At which pressure does the density of NbWAsP3 (Cm) reach 8.28 g/cm³, within 0.03 g/cm³? We answer this with PBEsol calculations in VASP 6.6.1. Only the settings 0, 4, 8 and 16 GPa are available for runs.

The search begins at 0 GPa, with a result of 7.93 g/cm³. So far the result is too low. It is known that pressure raises the density, so 8 GPa is the next setting to try. It gives 8.27 g/cm³. That is close enough to the target of 8.28 g/cm³, and no further runs are needed.